Which pressure gives InBSb2 (P3m1) a lattice parameter c of 7.09 Å? A result within 0.01 Å counts as a hit. Runs are made with r2SCAN+SOC in the unnamed code. Settings in between cannot be run. The allowed settings are 0, 1.5, 3 and 4.5 GPa.

We start at 0 GPa. The result is 7.12 Å. The result so far is too high. We know that pressure usually shortens the lattice parameters. So the next run uses 3 GPa. It gives 7.06 Å. By a straight line through the last two points, the target lies at about 1.5 GPa. We run at 1.5 GPa, the nearest setting. This gives 7.09 Å. The value lies within the tolerance. We stop after three runs.